## Searching films with (11-20) faces that contain selenium for a target ionisation energy

Among 12 films with (11-20) faces that contain selenium, I want one whose ionisation energy is 4.996 eV, within 0.070 eV. I run HSE06@PBE in GPAW 26.7.0, one candidate after another. All structures had been relaxed with r2SCAN first. The band gap of every candidate is already known from earlier calculations. I list them here.

```
candidate,crystal structure,film,band gap (eV)
GeSnTeSe(11-20),R3m,10.5 Å,0.864
Zn2BeSeS2(11-20),P3m1,3.7 Å,4.300
ZnCdTeSe(11-20),R3m,4.3 Å,2.874
GeSn2Te2Se(11-20),P3m1,8.5 Å,1.126
MgSe(11-20),wurtzite,10.6 Å,3.731
CdSe(11-20),wurtzite,4.3 Å,2.950
ZnCdSe2(11-20),P3m1,12.4 Å,2.267
Ca2TeSe(11-20),R3m,7.1 Å,3.017
Zn3Te2Se(11-20),P3m1,4.3 Å,3.263
Pb2SeS(11-20),R-3m,8.6 Å,1.798
ZnHgSeS(11-20),P3m1,4.1 Å,3.028
Zn2TeSe(11-20),P3m1,8.4 Å,2.735
```

Among films with (11-20) faces that contain selenium, a larger band gap has mostly gone with a higher ionisation energy in earlier results. This guides my choice.

1. The first calculation, for Zn3Te2Se(11-20), gives 6.082 eV.
2. The result is above the target, so the next pick has a smaller band gap. That is ZnCdSe2(11-20), with 2.267 eV, and it gives 6.280 eV.
3. The result for ZnCdSe2(11-20) moved away from the target, against the rule of thumb. So the band gap is not all that counts. I continue. As the result is too high, GeSnTeSe(11-20) is chosen next, its band gap of 0.864 eV being smaller. It produces 4.870 eV.
4. The last two results, joined by a straight line, point to a band gap of about 0.989 eV. I pick GeSn2Te2Se(11-20), at 1.126 eV, and get 4.979 eV.

So this is the one, and I stop here.